Finding the thickness of a film with (110) faces that gives AlN (zinc blende) the minimum direct gap we want

Which thickness of a film with (110) faces gives AlN (zinc blende) a minimum direct gap of 3.355 eV, to within 0.040 eV? We find out by calculating with r2SCAN in GPAW. The runs are limited to 4.7, 6.2, 7.8 and 9.3 Å, and nothing in between.

Our first try is at 4.7 Å, and it comes out at 2.732 eV. Starting at an end of the range, we get a value that is too low. That leaves one direction to search in. 6.2 Å comes next and gives 3.245 eV. We're heading the right way and need to go further, so we run 7.8 Å and get 3.333 eV. We are within the tolerance now, so we can stop. In total it takes three runs.